I look among 9 crystals that contain calcium for one with an effective hole mass of 0.80 mₑ within 0.04 mₑ, calculating each candidate in turn with TASK in GPAW. The geometries used here had been relaxed with HSE06 in advance.

From earlier calculations, I already have the band gap for every candidate:

| candidate | structure | band gap (eV) |
|---|---|---|
| CaMnF6 | Fm-3m | 3.3 |
| CaMgPb2P4 | I-4 | 1.3 |
| Sr3CaO4 | Pm-3m | 5.0 |
| Ca2HfO4 | I4/mmm | 4.9 |
| CaPbP2 | I-42d | 1.5 |
| Ca2SnO4 | I4/mmm | 4.9 |
| CaAu2SiS4 | I222 | 2.7 |
| Ca5TeSe4 | I4/m | 3.3 |
| SrCaO2 | R-3m | 5.0 |

For crystals that contain calcium, a larger band gap has mostly gone with a larger effective hole mass in earlier results, and this guided my choice.

Starting with Ca2SnO4, I obtain an effective hole mass of 1.30 mₑ. Since the value is above the target, I choose CaMnF6, whose band gap is smaller at 3.3 eV. Its result is 3.12 mₑ. Contrary to the rule of thumb, CaMnF6 took the value further from the target. The band gap clearly does not decide everything, and I go on. Since the value is above the target, I choose CaMgPb2P4, whose band gap is smaller at 1.3 eV. Its result is 0.49 mₑ. A linear estimate from the last two results points to a band gap near 1.5 eV. The closest remaining candidate is CaPbP2, at 1.5 eV, which gives 0.81 mₑ. This is the crystal I was looking for.